The search covers 13 zirconium-doped crystals and looks for a change in volume per atom of 0.4 % ± 0.1 %. Each candidate gets its own SevenNet-0+D3(BJ) calculation in SevenNet. The distance to the site's neighbours of each candidate is known from earlier calculations and appears below.

```
candidate	crystal structure	defect	mean distance to neighbours (Å)
HfTiPb2O6	Pmm2	Zr-doped, cell of 40 atoms	2.1088
SrSnO3	Pnma	Zr-doped, cell of 40 atoms	2.1034
BaSrTi2O6	Imm2	Zr-doped, cell of 40 atoms	2.0876
Hf3SeS5	P3m1	Zr-doped, cell of 36 atoms	2.5675
LuTa2InO8	P2	Zr-doped, cell of 48 atoms	2.1413
LiNbO3	R3c	Zr-doped, cell of 40 atoms	2.1099
InSe	P6_3/mmc	Zr-doped, cell of 32 atoms	2.6261
YScInN3	P3m1	Zr-doped, cell of 24 atoms	2.3028
LiTaO3	R3c	Zr-doped, cell of 40 atoms	2.1013
YScTa2O8	P2	Zr-doped, cell of 48 atoms	2.1521
HfNb3O6	R-3	Zr-doped, cell of 40 atoms	2.1202
Hf2SiGeO8	I-4	Zr-doped, cell of 24 atoms	2.2169
ScIn3N4	Pm-3m	Zr-doped, cell of 32 atoms	2.2877
```

Earlier results for zirconium-doped crystals show a trend: as the distance to the site's neighbours grows, the change in volume per atom mostly falls. This trend steers the choice of the next candidate.

1. The first candidate is Zr-doped SrSnO3, with a change in volume per atom of 0.6 %.
2. The value is too high. Next comes Zr-doped LuTa2InO8, with a larger distance to the site's neighbours of 2.1413 Å, and it gives -0.3 %.
3. The linear estimate from the last two results is a distance to the site's neighbours of about 2.1118 Å. The nearest remaining candidate is Zr-doped LiNbO3, at 2.1099 Å, which gives 0.7 %.
4. That is too high, so the next candidate has a larger distance to the site's neighbours: Zr-doped HfNb3O6, at 2.1202 Å. It gives 0.4 %.

The result matches the target of 0.4 % within the tolerance. This is the crystal the search looks for.